# Adjusting the density of LuAl3O6 (R3) by biaxial strain in the (11-20) plane

We want to find the biaxial strain in the (11-20) plane at which the density of LuAl3O6 (R3) comes to 5.942 g/cm³, to within 0.008 g/cm³, and use SevenNet-l3i5 calculations in SevenNet 0.13.0 for this purpose. It is worth keeping in mind that the runs are limited to a fixed set of settings, namely 0, +0.75, +1.5 and +2.25 %.

The search begins at +2.25 %, where the value is 5.833 g/cm³. Our current result is too low. We know from physics that stretching a crystal usually lowers its density. This points to +1.5 % as the next setting, and the calculation gives 5.887 g/cm³. A straight line through the last two runs reaches the target at about +0.74 %. The nearest setting available is +0.75 %, which gives 5.943 g/cm³. This result is close enough to the target of 5.942 g/cm³, and the search stops after three runs.